### Maximum zone-centre phonon frequency without LO shift across crystals that contain yttrium: finding a match to the target

The search covers 16 crystals that contain yttrium, looking for a maximum zone-centre phonon frequency without LO shift of 681 cm⁻¹ within 30 cm⁻¹, and each candidate is calculated individually with PBEsol in Quantum ESPRESSO 7.5. Here are the values of bulk modulus for the candidates, all from earlier calculations:

| candidate | bulk modulus (GPa) |
|---|---|
| YSc2N3 (Immm) | 195 |
| YAu2 (I4/mmm) | 116 |
| YAl2InN4 (I-4) | 156 |
| KYSe2 (R-3m) | 39 |
| YTaO4 (I4_1/amd) | 138 |
| YRu2Ge2 (I4/mmm) | 148 |
| YAl2 (cubic Laves) | 85 |
| YPtSb (half-Heusler) | 111 |
| Y2InN3 (P-3m1) | 172 |
| Y2HfGeO7 (Cm) | 113 |
| KYTe2 (R-3m) | 30 |
| YAs (rock salt) | 83 |
| YRu2P2 (I4/mmm) | 182 |
| YScAlN3 (P3m1) | 203 |
| YScN2 (P3m1) | 141 |
| YIn (CsCl type) | 64 |

Earlier results for crystals that contain yttrium show that those with a higher bulk modulus mostly have a higher maximum zone-centre phonon frequency without LO shift, which helps guide the choice of the next candidate.

YPtSb was calculated first and gives a maximum zone-centre phonon frequency without LO shift of 185 cm⁻¹.

Being too low, this calls for a candidate with a bulk modulus that is higher. YScAlN3, at 203 GPa, gives 660 cm⁻¹.

This is the one we were after, which ends the search after two runs.